The volume per atom of ZrSi2O6 (C222) as a function of strain along [010] under uniaxial stress

The search concerns ZrSi2O6 (C222) and asks which strain along [010] under uniaxial stress brings its volume per atom to 17.35 Å³, within 0.01 Å³. The answer is obtained from PET-OMat-S calculations in UPET. Calculations are available only at -3, -2, -1 and 0 %.

The first run, at 0 %, gives 17.43 Å³.

Because stretching a crystal usually gives it more volume, a value that is too high points to -2 % as the next setting. This run gives 17.32 Å³.

On a linear estimate from the last two points, the target would be met at about -1.5 %. A run at -1 %, the nearest setting available, gives 17.37 Å³.

No available setting meets the target. The results for the adjacent settings -2 % and -1 % bracket 17.35 Å³, yet both fall outside the tolerance. The nearest result is that of -1 %, namely 17.37 Å³, and a straight line between the two results reaches the target at roughly -1.4 %.